## Finding the pressure that gives LaNi2Sn2 (I4/mmm) the wanted lattice parameter a

We want to find the pressure that brings the lattice parameter a of LaNi2Sn2 (I4/mmm) to 4.3257 Å, within 0.0040 Å. The lattice parameter a is calculated with LDA, using CP2K 2026.2. Calculations can be run only at the following settings: 0, 2, 4 and 8 GPa.

Starting at 0 GPa, the calculation gives 4.3719 Å. With the result too high, the choice of the next setting follows from the fact that pressure usually shortens the lattice parameters. Running 2 GPa gives 4.3474 Å.

The straight line through the last two points crosses the target at about 3.8 GPa. Running at 4 GPa, the closest available setting, gives 4.3248 Å. That result is close enough to 4.3257 Å, and the search stops.